**Tuning the mean nearest-neighbour distance of Al3InC3 (P-6m2) through the strain along [1-100] under uniaxial stress**

This search looks for the strain along [1-100] under uniaxial stress that gives Al3InC3 (P-6m2) a mean nearest-neighbour distance of 2.0146 Å, within 0.0005 Å. Each run is a calculation with MACE-MPA-0 in MACE. Runs were possible at a fixed set of values, namely -1.5, -0.75, 0, +0.75 and +1.5 %.

At −0.75 %, the first calculation yields 2.0173 Å.

A known effect guides the next step: stretching a crystal usually moves its atoms apart. The value so far is too high. So the search moves to −1.5 %. That run gives 2.0145 Å.

This meets the target closely enough, and the search ends.

Interpolation between the runs suggests that −1.473 % would give exactly 2.0146 Å.